We search 9 crystals that contain oxygen for one with a density of 7.3 g/cm³, within 0.1 g/cm³, and calculate each candidate in turn with LAK in VASP 6.6.1. The known mean atomic mass of every candidate appears in the following table.

\begin{tabular}{lrr}
\hline
candidate & structure & mean atomic mass (u) \\
\hline
TaNb2VO8 & Cmmm & 45 \\
In2O3 & R3m & 56 \\
TaVO4 & I-4m2 & 49 \\
WO3 & ReO3 type & 58 \\
La2ScAlO6 & Fm-3m & 45 \\
Ca2TiSnO6 & Fm-3m & 34 \\
GaAgO2 & R-3m & 52 \\
Hf3SnO8 & C222 & 65 \\
Sr2MoO4 & I4/mmm & 48 \\
\hline
\end{tabular}

Earlier results for crystals that contain oxygen show that those with a higher mean atomic mass mostly have a higher density. We use this to guide the choice. Our first calculation, for Hf3SnO8, yields 7.7 g/cm³. Since the value is too high, we try In2O3, which has a lower mean atomic mass (56 u). It gives 6.6 g/cm³. This is too low, so we move to a crystal with a higher mean atomic mass: WO3, with 58 u. It gives 6.9 g/cm³. After three runs, no remaining candidate has a mean atomic mass between 58 u and 65 u, which is where the results and the search rule put the wanted crystal. The closest result comes from WO3, with 6.9 g/cm³.